Calculations with SevenNet-l3i5 in SevenNet are used to find, among 16 crystals of three elements, one with a formation energy of −0.7908 eV/atom within 0.1000 eV/atom. Each calculation treats a single candidate. The following table lists the candidates together with their mean nearest-neighbour distance, taken from earlier calculations.

<table>
<tr><th>candidate</th><th>mean nearest-neighbour distance (Å)</th></tr>
<tr><td>TaMn2Al (Heusler)</td><td>2.5947</td></tr>
<tr><td>NbAlO4 (P2/c)</td><td>1.9143</td></tr>
<tr><td>ZrHf3S8 (P-42m)</td><td>2.5625</td></tr>
<tr><td>HgBi2O6 (P4_2/mnm)</td><td>2.1890</td></tr>
<tr><td>MnZn4S5 (P3m1)</td><td>2.3704</td></tr>
<tr><td>In6Br5Cl (C2/m)</td><td>3.3120</td></tr>
<tr><td>ZnNiB (Pmn2_1)</td><td>2.0943</td></tr>
<tr><td>Na3HF2 (C2/m)</td><td>2.3347</td></tr>
<tr><td>MnFe2Ni9 (P-3m1)</td><td>2.4743</td></tr>
<tr><td>ZrTaSi4 (Amm2)</td><td>2.5697</td></tr>
<tr><td>LaAuO3 (cubic perovskite)</td><td>2.2498</td></tr>
<tr><td>LuBO3 (R-3c)</td><td>1.5577</td></tr>
<tr><td>HgSiO3 (R32)</td><td>1.9190</td></tr>
<tr><td>TaNbO5 (Pmn2_1)</td><td>1.8949</td></tr>
<tr><td>ZnCd3S4 (Amm2)</td><td>2.4654</td></tr>
<tr><td>Zr2SO3 (Pmn2_1)</td><td>2.2555</td></tr>
</table>

Within crystals of three elements, those with a larger mean nearest-neighbour distance have in earlier results mostly shown a higher formation energy. The next candidate is chosen with this in mind.

Starting with MnFe2Ni9, one obtains −0.0938 eV/atom. Since the value is too high, the search moves to a smaller mean nearest-neighbour distance and takes LaAuO3 (2.2498 Å), which yields −1.3919 eV/atom. A straight line through the last two results places the target at a mean nearest-neighbour distance of about 2.3538 Å. Of the remaining candidates, MnZn4S5 comes nearest (2.3704 Å), and it gives −0.7563 eV/atom. The crystal thus meets the target of −0.7908 eV/atom, and no further candidate is examined.